The task: find the biaxial strain in the (111) plane at which FeSi (P2_13) has a density of 6.59 g/cm³, within 0.01 g/cm³. We use PET-MAD-S 1.6 in UPET 0.3.1 for each run. Only a fixed set of settings can be run: -1, 0, +1 and +2 %.

First run: at 0 %, we get 6.51 g/cm³. The last value was too low. Since stretching a crystal usually lowers its density, the right move is toward -1 %. The result there is 6.60 g/cm³. Good, that is within the tolerance. No more runs are needed.